### Pressure and the volume per atom of VMnAsP (P3m1)

The aim of this series of runs is to find the pressure at which the volume per atom of VMnAsP (P3m1) reaches 13.15 Å³, within 0.04 Å³. Each run is a CHGNet 0.3.0 calculation in the chgnet package. Because runs are possible only at 0, 1.5, 3, 4.5 and 6 GPa, any setting outside this list lies beyond what the data set can address.

The first run, at 0 GPa, gives 13.78 Å³. The result up to here was too high. Given that pressure lowers the volume per atom, the appropriate next setting was 3 GPa, and it gave 13.26 Å³. Since the last change helped but did not go far enough, the next calculation is placed at 4.5 GPa, beyond the previous setting. It gives 13.16 Å³. With this the search was complete, since the result is within the tolerance.